**Finding the biaxial strain in the (0001) plane at which Ge2TeS (R3m) reaches a target mean nearest-neighbour distance**

For Ge2TeS (R3m), which biaxial strain in the (0001) plane brings the mean nearest-neighbour distance to 2.704 Å? We accept a result within 0.001 Å. Calculations are done with rev-vdW-DF2, using VASP 6.6.1. Runs are possible only at -0.5, 0, +0.5 and +1 %.

First run: +1 %. Result: 2.727 Å. The value so far is too high. Since stretching a crystal usually moves its atoms apart, the next setting is 0 %. It gives 2.712 Å.

A straight line through the last two runs reaches the target at about -0.53 %. The nearest available setting is -0.5 %. It gives 2.704 Å. Close enough. The search stops after three runs.